The goal is to find the pressure that gives Sr2TaBiO6 (Amm2) a volume per atom of 15.234 Å³, within 0.070 Å³. Calculations with PBEsol in Quantum ESPRESSO are used for this. Results can be computed for 0, 1.5, 3 and 4.5 GPa, but not for any other setting.

The first run, at 0 GPa, gives 16.557 Å³. So far the result is too high. Since pressure lowers the volume per atom, the next setting should be 3 GPa. The run with 3 GPa gives 15.563 Å³.

Following a straight line through the last two points, the target lies near 4.0 GPa. The next run is therefore at 4.5 GPa. It gives 15.200 Å³. This value is close enough to 15.234 Å³. No further runs are needed.

The table below lists all runs described above, in the order they were made.

```
pressure (GPa)  volume per atom (Å³)
0                             16.557
3                             15.563
4.5                           15.200
```